At which share of Ge replaced by Si does the lattice parameter b of BeGeAsP (Pm) reach 3.75 Å, within 0.01 Å? We answer this with PBE calculations in GPAW. The available settings are 0, 25, 50 and 75 %, and no others can be used for a run.

We start at 75 % and obtain 3.73 Å. With the first run at one end of the range giving too low a value, the search can only continue toward the other end. The next step is 25 %, which yields 3.77 Å. From the last two runs, a straight line suggests 50 %. We take the nearest available setting, 50 %, and obtain 3.75 Å. With this, we are within the tolerance of the target, and no further runs are needed.

Here are the runs from this section once more, in the order in which they were done.

```
share replaced (%)	b (Å)
75	3.73
25	3.77
50	3.75
```